At what share of Mg replaced by Cd does the Debye temperature of MgO (rock salt) reach 912.01 K, within 30.00 K? Calculations with PBEsol in VASP 6.6.1 answer this. Only 0, 25, 50, 75 and 100 % are open to calculation.

At 100 %, the result is 348.18 K. The result is too low, and the first run sat at the edge of the range. So only one direction is left. Running 50 % gives 501.62 K. The value moved toward the target but did not reach it. A run further on, at 25 %, gives 646.80 K.

The value is still short of the target, though moving the right way. The next run, at 0 %, gives 930.05 K. This is within the tolerance. The search ends. An interpolation between runs puts exactly 912.01 K at about 1.6 %.